This search looked for a crystal among 11 crystals that contain tungsten whose minimum direct gap came to 2.88 eV within 0.08 eV, calculating each candidate in turn with r2SCAN+rVV10 in the unnamed plane-wave code.

Earlier calculations had already given the formation energy of every candidate. These values were as follows.

| candidate | formation energy (eV/atom) |
|---|---|
| Li2WGeO6 (P4/m) | −2.109 |
| W3Te5O (Cm) | −0.307 |
| Li2TiWO6 (P4/m) | −2.601 |
| W2Mo2TeSe7 (Cm) | −0.615 |
| WTe2 (P6_3/mmc) | −0.083 |
| LiWBiO6 (Imma) | −1.665 |
| WMoTe4 (Cmm2) | −0.185 |
| WMo3Te8 (P-6m2) | −0.250 |
| W3MoO8 (P-6m2) | −2.088 |
| W3Te5Se (Cm) | −0.158 |
| ZnWO4 (C2/c) | −2.117 |

For crystals that contain tungsten, earlier results showed that the minimum direct gap was mostly smaller where the formation energy was higher. The search made use of this.

Calculation began with WMo3Te8, whose minimum direct gap came out at 1.00 eV.

A result that low called for a lower formation energy. The next candidate, ZnWO4, with a formation energy of −2.117 eV/atom, gave 3.92 eV.

A linear estimate through the last two results suggested a formation energy near −1.452 eV/atom. The nearest remaining candidate, LiWBiO6 at −1.665 eV/atom, yielded 2.02 eV.

The linear estimate from the last two results pointed to a formation energy of about −1.870 eV/atom, and W3MoO8, whose formation energy was −2.088 eV/atom, came closest of the remaining crystals. It gave 1.37 eV.

With W3MoO8, the result went the wrong way despite the rule of thumb, which showed that the formation energy alone did not settle the matter. The search was continued. Since the value was below the target, the search moved to a lower formation energy with Li2WGeO6, at −2.109 eV/atom, which gave 2.89 eV.

The result matched the target of 2.88 eV within the tolerance, so this crystal was the one sought.